The task is to identify which of 14 crystals of space group R3m that contain arsenic has a Fermi velocity of 10.410 ×10⁵ m/s, within 0.300 ×10⁵ m/s. The Fermi velocity is calculated with LDA in SIESTA, one candidate at a time.

The candidates are listed below together with their mean atomic mass, which is known beforehand.

| candidate | mean atomic mass (u) |
|---|---|
| GePbAsP | 96.4 |
| GaInAsN | 68.4 |
| In2AsN | 79.6 |
| GaAuAsP | 93.1 |
| GePbAs2 | 107.4 |
| MgRuAs2 | 68.8 |
| NaTiAsCl | 45.3 |
| GaBSbAs | 69.3 |
| NiAgAsCl | 69.2 |
| GePbBiAs | 140.9 |
| MoAsI | 99.3 |
| TlBAsP | 80.3 |
| GePbSbAs | 119.1 |
| GaSbAsN | 70.1 |

Among crystals of space group R3m that contain arsenic, a higher mean atomic mass has in earlier results mostly gone with a higher Fermi velocity, and the selection is guided accordingly.

For TlBAsP, the first candidate, the Fermi velocity comes out as 6.043 ×10⁵ m/s. As the result falls short of the target, the next candidate should have a higher mean atomic mass. GePbSbAs, at 119.1 u, is chosen and yields 10.420 ×10⁵ m/s. This result matches the target within the tolerance, so the crystal is the one being looked for. The search required two runs.